## Finding the biaxial strain in the (001) plane that gives SrCaTi2O6 (I-42m) a chosen birefringence

Which biaxial strain in the (001) plane gives SrCaTi2O6 (I-42m) a birefringence of -0.049? A result within 0.003 counts as a hit. Runs are made with r2SCAN in the unnamed code. Settings in between cannot be run. The allowed settings are -3.6, -2.4, -1.2 and 0 %.

A first run at −1.2 % gives -0.007. Too high so far. A single run cannot show the direction. We therefore try 0 %, which gives 0.012. A linear estimate from the last two runs points to about −3.9 %. We take the nearest setting, −3.6 %. The result is -0.048. The tolerance is met. The search took three runs in total.